We want to find the biaxial strain in the (0001) plane at which GaN (wurtzite) has a strain normal to the plane of 0.978 %, with a tolerance of 0.100 %. To do this, we run Stillinger-Weber calculations in LAMMPS at several settings. The calculations can only be run at the following settings: -1.5, -0.75, +0.75 and +1.5 %.

We begin at +1.5 % and obtain -1.004 %. The result so far is too low. Since a crystal that is stretched in a plane usually gets thinner across it, the next setting should lie on the side that corrects this, so we ran -0.75 %, which gave 0.503 %. Drawing a straight line through the last two results, we expect the target near -1.46 %. We take the closest setting we can, -1.5 %, and get 1.010 %. The value is within the tolerance, which completes the search after three runs.

The next table gathers the runs from this section in the sequence in which they were done.

```
strain (%)	normal strain (%)
1.5	-1.004
-0.75	0.503
-1.5	1.010
```